The aim here is a mean nearest-neighbour distance of 2.0027 Å for BaTi2O5 (C2/m), accurate to 0.0020 Å, and the setting to vary is the biaxial strain in the (001) plane. All runs use SevenNet-0 in SevenNet 0.13.0. It is worth stating the constraint explicitly: the only settings available for runs are -3, -1.5, 0, +1.5 and +3 %.

A first run at 0 % yields 1.9948 Å. The value so far is too low. Since stretching a crystal usually moves its atoms apart, the next setting should lie on the side this indicates, and so we take +3 %, which gives 2.0100 Å. A straight line through the last two runs reaches the target at about +1.6 %. The nearest available setting is +1.5 %, and it gives 2.0030 Å. That meets the tolerance, and we can stop after three runs.